Selecting from crystals that contain sulfur by band gap

Among 11 crystals that contain sulfur, which has a band gap of 4.1 eV, within 0.1 eV? To find out, we calculated the band gap of one candidate at a time with GLLB-SC in GPAW. The geometries entering these calculations come from a prior relaxation with r2SCAN. For all candidates, the mean atomic mass is already known. The values are given in the following table.

```
candidate         mean atomic mass (u)
Zr2Hf2SeS7 (Cm)                  70.23
ZnCd3SeS3 (Pm)                   72.22
ZnHgS2 (R3m)                     82.52
Ge2Sb2Te3S2 (Cm)                 92.86
Sr2SeS (P4/mmm)                  71.57
AlGaS3 (Cc)                      38.58
Cu2S (Pn-3m)                     53.05
Zn2TeS (Cm)                      72.60
TiPbSO2 (P4/mmm)                 63.83
Cd4TeSe2S (P3m1)                 95.91
Pb6TeSe3S2 (P2)                 139.32
```

Among crystals that contain sulfur, a higher mean atomic mass mostly goes with a smaller band gap, according to earlier results. This guides which candidate to try next.

For the first candidate, Pb6TeSe3S2, the calculation yields a band gap of 1.1 eV. Since the result is too low, we moved to a lower mean atomic mass and calculated Ge2Sb2Te3S2 (92.86 u), obtaining 0.6 eV. The result for Ge2Sb2Te3S2 moved away from the target, against the rule of thumb, so the mean atomic mass is not all that matters here. The search continues nonetheless. Since the result is too low, we moved to a lower mean atomic mass and calculated AlGaS3 (38.58 u), obtaining 4.1 eV. With this result, the crystal is identified after three runs.